### Target minimum direct gap of Ta3NbO10 (Amm2) and the pressure that yields it

Using the unnamed code with PBEsol, we locate the pressure at which Ta3NbO10 (Amm2) reaches a minimum direct gap of 2.92 eV to within 0.02 eV. The available settings are limited to 0, 1.5, 3 and 4.5 GPa.

The search begins at 3 GPa, which gives 3.07 eV. This is too high, and a single run does not show which way to go, so we add a run at 4.5 GPa. It gives 3.08 eV. Since the previous step goes in the wrong direction, we try 1.5 GPa on the other side, which yields 2.92 eV. This meets the target: at 1.5 GPa, the value is 2.92 eV, after three runs in total.